How we set the lattice parameter a of Tc (hcp) by changing the share of Tc replaced by Co

We wanted to find the share of Tc replaced by Co at which Tc (hcp) had a lattice parameter a of 2.79 Å, give or take 0.01 Å. For that we ran MACE-MPA-0 in MACE 0.3.16. Only the settings 0, 25, 50, 75 and 100 % are admissible for the calculations.

The first run, at 25 %, gave 2.72 Å. The value so far was too low. One point could not tell us the direction, so a second run at 0 % was needed, and it gave 2.79 Å. So we had hit the target within the tolerance and stopped.